Our goal here: a mean nearest-neighbour distance of 2.7937 Å for KLaBrN (R3m), within 0.0009 Å, by choosing the right biaxial strain in the (11-20) plane. All runs are done with AM05 in SIESTA. Calculations are limited to this set: -0.8, 0, +0.8 and +1.6 %.

The first setting is +1.6 %, which gives 2.7960 Å. The result so far is too high. Since stretching a crystal usually moves its atoms apart, the next run uses 0 %, which gives 2.7911 Å. The linear estimate from the last two runs is about +0.85 %. At +0.8 %, the nearest available setting, we get 2.7937 Å. This value is close enough to the target, and we stop after three runs.

Below is the full list of runs, kept in the order in which they were made.

| strain (%) | mean nearest-neighbour distance (Å) |
|---|---|
| 1.6 | 2.7960 |
| 0 | 2.7911 |
| 0.8 | 2.7937 |